## Finding the pressure that gives Cu2O (Pn-3m) a chosen band gap

The question is at which pressure the band gap of Cu2O (Pn-3m) reaches 0.646 eV. A tolerance of 0.010 eV is allowed. Calculations with WC in FLEUR answer it. All structures had been relaxed with r2SCAN before this step. The available settings are 0, 4, 8, 12 and 16 GPa. No others can be used.

The first run is at 16 GPa. It gives 0.776 eV. An extreme setting was tried first. The value there is too high. Only one direction is left open. Setting 8 GPa is run next. It yields 0.652 eV. That lies within the tolerance. The search took two runs.